Finding a crystal with a chosen Fermi velocity among crystals that contain tin

Among 8 crystals that contain tin, which one reaches a Fermi velocity of 11.6 ×10⁵ m/s, within 0.3 ×10⁵ m/s? We calculate the Fermi velocity with WC in SIESTA, candidate by candidate. Structure relaxation was done separately, with PBE. The mean atomic mass is available for all candidates:

```
candidate          mean atomic mass (u)
ZnFeNiSn (P4mm)                   74.66
CoSn (NiAs type)                  88.82
CuSn (NiAs type)                  91.13
PtSn (NiAs type)                 156.90
RhSn (NiAs type)                 110.81
MnNi2Sn (Heusler)                 72.76
AgSnTeSe (R3m)                   108.29
AuSn (NiAs type)                 157.84
```

The trend holds within crystals that contain tin. Earlier results link a higher mean atomic mass to a higher Fermi velocity in most cases. So the mean atomic mass guides the choice.

1. The first candidate is AgSnTeSe. Its Fermi velocity comes out as 7.8 ×10⁵ m/s.
2. Below the target, so we move to a higher mean atomic mass. PtSn (156.90 u) yields 9.3 ×10⁵ m/s.
3. Too low. The next choice is AuSn, whose mean atomic mass is higher, at 157.84 u. Its result is 11.7 ×10⁵ m/s.

This is the crystal we wanted. No further candidates are needed.